Among 12 crystals that contain magnesium, we look for an onset of strong absorption of 2.03 eV, within 0.10 eV, and run PBEsol in GPAW on one candidate at a time.

From earlier calculations, the band gap of each candidate is known:

```
candidate     structure  band gap (eV)
MgCuAgSiSe4         I-4           0.65
MgSiO3              R-3           6.04
MgO           rock salt           4.62
Mg2InAgS4         I-42m           1.62
Mg2ZnAs2           P3m1           0.46
Mg5ZnO6           P-6m2           2.59
MgP4             P2_1/c           0.35
Mg4ZnCdO6         P-3m1           2.21
Mg4GaInAg2S8       Amm2           1.81
Mg3ZnSe4          P-43m           2.09
Mg3ZnSe2S2         Cmm2           2.29
MgSiP2            I-42d           1.14
```

The search draws on earlier results for crystals that contain magnesium, in which the onset of strong absorption is mostly higher where the band gap is larger.

We begin with Mg3ZnSe2S2, which gives 3.54 eV. Since the value lies above the target, we choose a smaller band gap and calculate MgCuAgSiSe4 (0.65 eV), which gives 1.97 eV. This crystal meets 2.03 eV, and the search concludes.